Using MACE with MACE-MPA-0, I searched for the pressure at which the volume per atom of HfTa2VO8 (C222) comes to 12.93 Å³, within 0.05 Å³. The settings we could run are 0, 3, 6, 9 and 12 GPa. Nothing in between was computed.

At 0 GPa the result is 13.48 Å³. Pressure lowers the volume per atom. Given that the value is too high, 6 GPa is the sensible next setting, and it gives 12.92 Å³. This one is inside the tolerance, and the search ends with two runs. For exactly 12.93 Å³, interpolation between the runs gives roughly 5.89 GPa.